The task is to find, among 10 crystals that contain tantalum, a crystal whose formation energy is -2.2531 eV/atom, allowing a deviation of 0.1000 eV/atom. We calculate the candidates one after another with LDA in GPAW.

The following table lists the known mean atomic mass of each crystal.

```json
[
  {"candidate": "TaWCN", "structure": "R3m", "mean atomic mass (u)": 97.70},
  {"candidate": "Sc2TaNbO8", "structure": "P-1", "mean atomic mass (u)": 40.98},
  {"candidate": "TaSi", "structure": "zinc blende", "mean atomic mass (u)": 104.52},
  {"candidate": "Ti2TaAg3", "structure": "P4/mmm", "mean atomic mass (u)": 100.05},
  {"candidate": "Ta2NbVC4", "structure": "Pmm2", "mean atomic mass (u)": 69.22},
  {"candidate": "TaMoSb2Cl2", "structure": "P-6m2", "mean atomic mass (u)": 98.55},
  {"candidate": "TaNbAl2Se8", "structure": "C2/m", "mean atomic mass (u)": 79.97},
  {"candidate": "TaNbCu2O6", "structure": "R32", "mean atomic mass (u)": 49.69},
  {"candidate": "TiTaCuRu", "structure": "P4mm", "mean atomic mass (u)": 98.36},
  {"candidate": "TaNb2P3", "structure": "P-6m2", "mean atomic mass (u)": 76.61}
]
```

Within crystals that contain tantalum, earlier results show that the formation energy is mostly higher when the mean atomic mass is higher. This observation guides the choice that follows.

1. The first candidate is TaSi, with a calculated formation energy of 1.1389 eV/atom.
2. The result lies above the target. We therefore turn to Sc2TaNbO8, which has a lower mean atomic mass of 40.98 u, and obtain -3.5378 eV/atom.
3. We are below the target, so we look for a higher mean atomic mass. The choice falls on Ta2NbVC4, with 69.22 u, which gives -0.6067 eV/atom.
4. The last two results define a straight line, which reaches the target at a mean atomic mass of approximately 53.36 u. The remaining candidate nearest to this is TaNbCu2O6, with 49.69 u, and it gives -2.2801 eV/atom.

Its value matches the target of -2.2531 eV/atom within the tolerance, so this crystal is the one we sought.